The aim was to find the pressure at which the lattice parameter a of TiWN2 (R-3m) reached 3.0042 Å, within 0.0010 Å. This was done with PBE calculations in Quantum ESPRESSO 7.5. Runs were possible at 0, 1.5, 3 and 6 GPa and at no intermediate or further settings.

Starting at 0 GPa, the first result was 3.0065 Å. At this stage the result was too high. It is known that pressure usually shortens the lattice parameters, so the search moved to 1.5 GPa. There the value was 3.0017 Å. No setting met the tolerance. The neighbouring settings 0 GPa and 1.5 GPa bracketed the target of 3.0042 Å, and the nearer result came from 0 GPa, at 3.0065 Å. Linear interpolation between them placed the target at about 0.7 GPa.